Here I looked for the biaxial strain in the (0001) plane that gives Si (P6_3/mmc) a volume per atom of 21.337 Å³, allowing a deviation of 0.070 Å³. All runs used SCC-DFTB in DFTB+. One thing to be aware of is that the setting cannot be varied freely. Runs are possible at 0, +1.5, +3 and +4.5 % and at no other values.

I started at 0 %, which gives 20.368 Å³.
The current result is too low, and stretching a crystal usually gives it more volume. Putting those two together, the next setting to try was +3 %. It gave 21.342 Å³.
This is close enough to the target of 21.337 Å³, and the search ends after two runs.
By interpolation between the runs, the setting for exactly 21.337 Å³ is about +2.98 %.